Target: a mean nearest-neighbour distance of 1.8259 Å ± 0.0006 Å for AlGaO3 (Cm). Setting varied: biaxial strain in the (001) plane. Method: PBEsol in VASP. Runs are available only at -1.5, -0.75, 0, +0.75 and +1.5 %.

The first run, at 0 %, gives 1.8270 Å.

The result so far is too high. Since stretching a crystal usually moves its atoms apart, the next run uses -0.75 %, which gives 1.8239 Å.

The search ends without a match. Results for -0.75 % and 0 %, adjacent settings, lie on either side of 1.8259 Å, both outside the tolerance. The nearest is 0 % at 1.8270 Å. Interpolating linearly gives about -0.27 %.